# Finding a crystal with a given surface energy among films with (11-20) faces

We had 12 films with (11-20) faces and wanted one with a surface energy of 0.419 J/m², give or take 0.080 J/m². Each candidate took its own PBE calculation in the unnamed code, one after the other. Earlier calculations had already given us the mean nearest-neighbour distance of all the candidates. They are listed here.

\begin{tabular}{lrrr}
\hline
candidate & crystal structure & film & mean nearest-neighbour distance (Å) \\
\hline
Cd5Te4Se(11-20) & R3m & 9.2 Å & 2.76 \\
ZnSiSb2(11-20) & R3m & 8.6 Å & 2.58 \\
MoP(11-20) & WC type & 8.1 Å & 2.42 \\
Al5As3P2(11-20) & R3m & 8.0 Å & 2.40 \\
GaInAs2(11-20) & P3m1 & 10.5 Å & 2.52 \\
BaSrO2(11-20) & R-3m & 3.8 Å & 2.34 \\
CaSi2(11-20) & R-3m & 3.9 Å & 2.52 \\
NbMo2CN2(11-20) & P3m1 & 7.3 Å & 2.10 \\
LuGaO3(11-20) & R3c & 10.8 Å & 1.95 \\
Al3SbAs2(11-20) & P3m1 & 10.3 Å & 2.50 \\
Ti3NbAl2C2(11-20) & P3m1 & 7.7 Å & 2.24 \\
TiMoN2(11-20) & P6\_3/mmc & 4.3 Å & 2.01 \\
\hline
\end{tabular}

We relied on a trend from earlier results for films with (11-20) faces: a larger mean nearest-neighbour distance mostly came with a lower surface energy.

First up was LuGaO3(11-20). Its surface energy was 1.020 J/m². To bring the value down, the next pick had a larger mean nearest-neighbour distance. It was NbMo2CN2(11-20), whose mean nearest-neighbour distance was 2.10 Å, and the result was 2.552 J/m². This time the rule of thumb failed. NbMo2CN2(11-20) took us further from the target, so the mean nearest-neighbour distance was not all that counted. We kept going. Since the result was above the target, we moved to a larger mean nearest-neighbour distance and took ZnSiSb2(11-20) (2.58 Å), which gave 0.395 J/m². So this was the crystal we had been looking for.